**Which pressure gives ZrSnSe2S2 (P-4) the effective electron mass we want**

The task is to find the pressure at which ZrSnSe2S2 (P-4) has an effective electron mass of 0.508 mₑ, within 0.007 mₑ. I use rSCAN calculations in VASP for it. Keep in mind that the setup allows 0, 1.5, 3, 4.5 and 6 GPa and nothing else.

I start at 0 GPa and get 0.650 mₑ.

The first run was made at an extreme of the available settings, and the value obtained was too high. Only the settings on one side therefore remain, and 1.5 GPa is taken next. It gives 0.612 mₑ.

Going by a straight line through the last two points, the target lies at about 5.6 GPa. So I take 6 GPa, the nearest setting, which gives 0.506 mₑ.

This meets the target 0.508 mₑ within the tolerance, so no further runs are needed.